The task is to find a crystal with a minimum direct gap of 5.406 eV among 12 films with (001) faces. A result within 0.100 eV counts. We run WC in SIESTA, one candidate at a time. We already know the mean nearest-neighbour distance of every candidate from earlier calculations. Here they are.

| candidate | crystal structure | film | mean nearest-neighbour distance (Å) |
|---|---|---|---|
| Sr2PbSe3(001) | – | 9 Å, Sr at the surface | 3.0433 |
| PbTe(001) | rock salt | 16.1 Å | 3.1388 |
| Ba2PbSe3(001) | – | 9 Å, Ba at the surface | 3.0853 |
| PbSe(001) | – | 9 Å, Pb at the surface | 2.9896 |
| Mg2PbSe3(001) | – | 9 Å, Mg at the surface | 2.8634 |
| Mg3Ge2O5(001) | – | 10 Å, Ge at the surface | 2.0760 |
| CO2(001) | P4_12_12 | 12.7 Å | 1.3554 |
| MgO(001) | – | 10 Å, Mg at the surface | 2.1076 |
| Ba2SnO4(001) | I4/mmm | 13.4 Å | 2.2612 |
| BaO(001) | rock salt | 11.0 Å | 2.5643 |
| La4Y2O9(001) | C2/m | 8.8 Å | 2.2899 |
| WPbO4(001) | I4_1/a | 8.9 Å | 1.9246 |

For films with (001) faces, past results show a trend. When the mean nearest-neighbour distance is larger, the minimum direct gap is mostly smaller. We let this guide the search.

The first candidate is WPbO4(001). Its minimum direct gap comes out at 3.135 eV. Since the value is too low, a crystal with a smaller mean nearest-neighbour distance is chosen next. This is CO2(001), with 1.3554 Å, and it gives 5.437 eV. This crystal meets the target, 5.406 eV, and we stop after two runs.